At which shear strain between [001] and [100] does the maximum zone-centre phonon frequency without LO shift of BN (Fmm2) come to 1341.0 cm⁻¹, within 2.0 cm⁻¹? To answer this, rVV10 calculations are run in Quantum ESPRESSO 7.5 at several settings. Calculations are possible at 0, +2.25, +4.5 and +6.75 %. Settings in between these values are not covered.

Starting at 0 %, the calculation returns 1325.4 cm⁻¹. With the first run at the edge of the available settings already too low, the search can only continue in one direction. It proceeds to +4.5 %, where the result is 1354.5 cm⁻¹. A straight line through the last two runs reaches the target at about +2.4 %. The nearest available setting is +2.25 %, which gives 1340.0 cm⁻¹. That is close enough to the target of 1341.0 cm⁻¹, and the search stops after three runs.